Strain along [010] under uniaxial stress as a handle on the mean nearest-neighbour distance of In2SbCl (Pmn2_1)

The question is at which strain along [010] under uniaxial stress the mean nearest-neighbour distance of In2SbCl (Pmn2_1) reaches 2.708 Å, within 0.001 Å. I answered it with PBEsol calculations in VASP 6.6.1. Only -2, -1, 0, +1 and +2 % are available as settings for the runs, so intermediate values can't be checked directly.

The first setting tried is 0 %, which gives 2.703 Å. As the value is too low and stretching a crystal usually moves its atoms apart, the search shifts to +1 %. That run gave 2.706 Å. Going by a straight line through the previous two points, the target should be near +1.7 %. At +2 %, the nearest setting on offer, the result is 2.709 Å. That's within the tolerance, so the search is done.